## A crystal with a set minimum direct gap, chosen from crystals of space group P3m1

One candidate at a time, HSE06 calculations in PySCF give the minimum direct gap of 11 crystals of space group P3m1, with the aim of reaching 2.9 eV within 0.1 eV. Before these calculations, the structures were relaxed with r2SCAN.

The candidates are listed below together with their known mean atomic masses.

\begin{tabular}{lr}
\hline
candidate & mean atomic mass (u) \\
\hline
BaTiO3 & 47 \\
YScGaN3 & 41 \\
ZnHg2Te3 & 142 \\
BaTiS3 & 56 \\
GaIn3N4 & 59 \\
Al2GaP3 & 36 \\
LaScO3 & 46 \\
BaTiTe3 & 114 \\
BaTiSe3 & 84 \\
ScGa2BN4 & 31 \\
Si3Ge & 39 \\
\hline
\end{tabular}

Since earlier results for crystals of space group P3m1 show that those with a higher mean atomic mass mostly have a smaller minimum direct gap, the mean atomic mass of each candidate offered a guide to where its minimum direct gap would lie.

The first result is that of Si3Ge: 1.4 eV. This is below the target, and ScGa2BN4 is chosen next for its lower mean atomic mass of 31 u. It yields 3.6 eV. According to a straight line through the last two results, a mean atomic mass of about 34 u should meet the target. The closest of the remaining crystals is Al2GaP3, with 36 u, which gives 2.9 eV. The crystal therefore meets the condition, and no further candidates need to be checked.